# Exercise: setting the lattice parameter a of TiAlW (P-6m2) by changing the pressure

At which pressure does the lattice parameter a of TiAlW (P-6m2) reach 4.4522 Å, within 0.0030 Å? We answer this with PBEsol calculations in Quantum ESPRESSO 7.5. In this exercise, calculations are limited to 0, 2.5, 5 and 7.5 GPa.

At 0 GPa, the first calculation gives 4.4931 Å.

So far the value is too high. Since pressure usually shortens the lattice parameters, the next run uses 5 GPa, which gives 4.4513 Å.

This is within the tolerance, so the search ends here.

For exactly 4.4522 Å, interpolating between the runs gives a setting of about 4.89 GPa.